### Selection of a crystal from crystals of two elements by its band gap

The search is for a crystal among 11 crystals of two elements whose band gap is 0.5 eV within 0.1 eV. Calculations with HSEsol in VASP are done for one candidate at a time. Prior to these calculations, the geometries were relaxed using another method, r2SCAN.

Already known for each candidate is the mean atomic mass, as listed here:

| candidate | structure | mean atomic mass (u) |
|---|---|---|
| CuI | zinc blende | 95.22 |
| NiO | rock salt | 37.35 |
| NbS | I4_1md | 62.48 |
| IrAs3 | Im-3 | 104.25 |
| Hf3Si2 | P4/mbm | 118.33 |
| SiS2 | rutile | 30.74 |
| TaRh | P4/mmm | 141.93 |
| CoAs2 | P2_1/c | 69.59 |
| InN | rock salt | 64.41 |
| Rb3Bi | Fm-3m | 116.35 |
| Si5Ge | P-3m1 | 35.51 |

Among crystals of two elements, band gap mostly falls as mean atomic mass rises according to earlier results. This trend was used to pick the next candidate. For Hf3Si2, taken as the first candidate, 0.0 eV is obtained. Too low a value is obtained, so the search moves to a lower mean atomic mass. CuI, at 95.22 u, gives 2.5 eV. The linear estimate based on the last two points gives a mean atomic mass of about 113.71 u. Among the candidates not yet calculated, Rb3Bi is closest at 116.35 u. It gives 0.5 eV. This crystal meets the tolerance and is the one that was looked for.